Finding a crystal with a target minimum direct gap among crystals that contain hydrogen

Which of 10 crystals that contain hydrogen has a minimum direct gap of 2.463 eV, within 0.060 eV? The minimum direct gap is computed one candidate at a time with HISS in the unnamed code. Relaxation was done separately, with r2SCAN+D3(BJ). For all candidates the mean atomic mass is known already:

```
candidate,structure,mean atomic mass (u)
PtH12C12N2Cl4,P-1,17
H2C7S6,P-1,19
PdH12C12N2Cl4,P-1,14
H3SeC4,P2_1/c,16
H25C23NO4,P-1,7
HC2,P2_1/c,8
H3C8NOF2,P2_1/c,11
NiH12C12N2Cl4,P-1,12
H4C4NO,C2/c,8
TeH2C6S2I2,P-1,40
```

For crystals that contain hydrogen, previous calculations show mean atomic mass and minimum direct gap mostly moving in opposite directions: a higher mean atomic mass, a smaller minimum direct gap. The choice follows from that.

First candidate NiH12C12N2Cl4, result 3.007 eV. Since the value is too high, the next candidate is H2C7S6, whose mean atomic mass is higher (19 u). Result: 2.423 eV. It matches 2.463 eV, which ends the search after two runs.